## Reaching a target minimum direct gap in Cs2Li2SiO4 (P-1) by adjusting the biaxial strain in the (100) plane

Using r2SCAN in VASP 6.6.1, we look for the biaxial strain in the (100) plane that brings the minimum direct gap of Cs2Li2SiO4 (P-1) to 4.783 eV, with a tolerance of 0.020 eV. Before these calculations, all structures were relaxed with PBE. The available settings are limited to -3.6, -2.4, -1.2 and 0 %.

The first calculation is done at 0 %. It comes out at 4.530 eV.

The value from the first run, made at one end of the range of settings, is too low. The remaining candidates all lie on one side of it. Taking −2.4 % next, we get 4.784 eV.

This lies within the tolerance around the target of 4.783 eV, and the search stops after two runs.